### Screening crystals that contain aluminium by mean nearest-neighbour distance

The question is which of the 12 crystals that contain aluminium reaches a mean nearest-neighbour distance of 2.154 Å within 0.030 Å. Each candidate gets its own calculation with PBE in VASP 6.6.1.

The mean atomic mass of each candidate is already known:

```
candidate   structure  mean atomic mass (u)
LaAl2GaSb4         Cm                    94
Al4SiC2           R3m                    23
Al2SbP             Pm                    52
AlGa2As2N        P3m1                    55
Al6BiSb5        P-4m2                    82
TiTaAl2          P2/m                    71
AlCuRu           I4mm                    64
Al3Sb2P         I-4m2                    59
TiAlWC            R3m                    68
TiAl4C4         P-3m1                    23
SrAl3Ga          F222                    48
LaAl2SbO6         R32                    41
```

Earlier results on crystals that contain aluminium give a trend. Where the mean atomic mass is higher, the mean nearest-neighbour distance is mostly larger. The choice of candidate follows it.

The search starts with AlGa2As2N, whose mean nearest-neighbour distance is 2.207 Å.

That is too high. The next candidate has a lower mean atomic mass. It is Al2SbP, at 52 u, and it gives 2.466 Å.

This is a step away from the target, contrary to the rule of thumb. The mean atomic mass of Al2SbP did not predict it well. The search continues. Since the result was too high, Al4SiC2 was chosen next for its lower mean atomic mass of 23 u. A value of 2.143 Å was obtained.

This is the crystal sought. The search took three runs.